This part concerns Ga2TeSe (R3m). Using PBE+D3(BJ) calculations in GPAW 26.7.0, I search for the number of layers at which its minimum direct gap is 1.280 eV, give or take 0.040 eV. I can only run calculations at the following settings: 1, 2, 3 and 4 layers.

My first calculation was at 4 layers. The result is 0.417 eV. First run: extreme setting, value too low. Remaining settings lie on one side. Run at 3 layers gives 0.666 eV. The result is still short of the target, so I went further, to 1 layer. The result there is 1.276 eV. This result lies within the tolerance, and I ended the search at this point.